The goal is to find the biaxial strain in the (0001) plane at which the volume per atom of Si5PbC6 (P3m1) comes to 11.478 Å³, give or take 0.040 Å³. The tool for this is PBE, run in ABINIT 10.8.3. The calculations could be run only at -3.6, -2.4, -1.2 and 0 %.

The search begins at 0 %, which gives 11.699 Å³. The value stands too high at this point. Because stretching a crystal usually gives it more volume, the right move is clear. The search goes to -1.2 %. There it finds 11.452 Å³.

It lies within the tolerance of the target. No further run is needed. By interpolation, the value would hit 11.478 Å³ exactly at roughly -1.07 %.